Screening crystals that contain nitrogen by density

Our aim is a crystal with a density of 8.67 g/cm³, within 0.20 g/cm³, among 10 crystals that contain nitrogen. We calculate candidates one after the other with AM05 in VASP 6.6.1.

Below, we list the mean atomic mass of each candidate, available before the search.

| candidate | structure | mean atomic mass (u) |
|---|---|---|
| ZrVN2 | P-6m2 | 43 |
| NbN | WC type | 53 |
| Y2Ga3N5 | R-3m | 46 |
| ScAl3N4 | P-43m | 23 |
| Hf4CN3 | I4/mmm | 96 |
| B3PN2 | Imm2 | 15 |
| Nb4VC2N3 | P-6m2 | 49 |
| InN | rock salt | 64 |
| In5Sb4N | R3m | 108 |
| CaCN2 | R-3m | 20 |

The choice follows a trend from earlier results for crystals that contain nitrogen: where the mean atomic mass is higher, the density is mostly higher.

We start with CaCN2, which gives 2.30 g/cm³. The last value lies below the target, so the next candidate needs a higher mean atomic mass. We choose InN (64 u), which gives 8.53 g/cm³. This crystal meets the criterion, and the search closes.